Calculations with PBEsol in the unnamed code are used to answer one question: at which pressure does RuPbBi2O6 (Pmm2) reach a lattice parameter b of 6.92 Å, within 0.03 Å? Not every setting can be computed. The runs are limited to 0, 4, 8 and 12 GPa.

The first run, at 0 GPa, gives 7.30 Å. Here the result is too high. Since pressure usually shortens the lattice parameters, we can tell where to look rather than guess. The next run uses 4 GPa, and it yields 6.94 Å. That is close enough to 6.92 Å, and we can stop here.